# Locating a target transverse speed of sound among crystals of space group Pmm2

To identify which of 9 crystals of space group Pmm2 reaches a transverse speed of sound of 4.90 km/s, within 0.08 km/s, the candidates are calculated in turn with PET-OMat-S in UPET 0.3.1. Known values of the mean atomic mass are given for all candidates in the following table.

```
candidate     mean atomic mass (u)
NbCo2Ni                       67.4
TaMoCN                        75.7
Cd2Hg2Te2SeS                 124.0
ZrVN2                         42.5
Co3NiPdPt                     89.5
ZrNbW2N4                      76.0
PtIrWMo                      166.8
NbV5CoRh                      63.7
CoMoSiGe                      63.9
```

Earlier results for crystals of space group Pmm2 indicate that a higher mean atomic mass mostly comes with a lower transverse speed of sound, and the candidates are chosen with this in mind.

CoMoSiGe is calculated first and yields 2.44 km/s. This is too low, so a crystal with a lower mean atomic mass is taken next: ZrVN2, with 42.5 u. It gives 4.90 km/s. The target is met by this crystal, so no further candidates are examined.